The task is to find a crystal with a formation energy of -2.1410 eV/atom, within 0.1000 eV/atom, among 13 crystals of space group Cmcm that contain oxygen. Calculations run one by one with PBEsol in SIESTA 5.4.2. Known mean nearest-neighbour distances from earlier calculations, listed by candidate:

| candidate | mean nearest-neighbour distance (Å) |
|---|---|
| CdSn2O5 | 2.08 |
| AgAuO2 | 2.13 |
| Al2SnO5 | 1.90 |
| MgMoO3 | 2.04 |
| CsCuO | 2.21 |
| Na2SnO3 | 2.09 |
| KAuO2 | 2.18 |
| SrO2 | 1.84 |
| MgZr2O5 | 2.03 |
| MgTi2O5 | 1.89 |
| MgHf2O5 | 2.01 |
| Sc2SnO5 | 2.04 |
| NaAuO2 | 2.12 |

Earlier results for crystals of space group Cmcm that contain oxygen show a trend. Those with a larger mean nearest-neighbour distance mostly have a higher formation energy. This guides the choice of the next candidate.

The search starts with CsCuO, which gives -1.0385 eV/atom.

Too high. So the next pick has a smaller mean nearest-neighbour distance. Na2SnO3, with 2.09 Å, gives -1.6545 eV/atom.

Drawing a straight line through the last two results gives a mean nearest-neighbour distance of about 2.00 Å. MgHf2O5, at 2.01 Å, is the nearest candidate left. Its result is -3.4492 eV/atom.

A straight line through the last two results puts the target at a mean nearest-neighbour distance of about 2.07 Å. CdSn2O5 comes nearest among those left, at 2.08 Å. It gives -1.5678 eV/atom.

The result is above the target. MgZr2O5 has a smaller mean nearest-neighbour distance (2.03 Å) and is tried next. It gives -3.3675 eV/atom.

The value is too low, so the search moves to a larger mean nearest-neighbour distance. MgMoO3 has 2.04 Å, and its result is -2.2046 eV/atom.

Target met by MgMoO3: -2.2046 eV/atom. Runs made: six runs.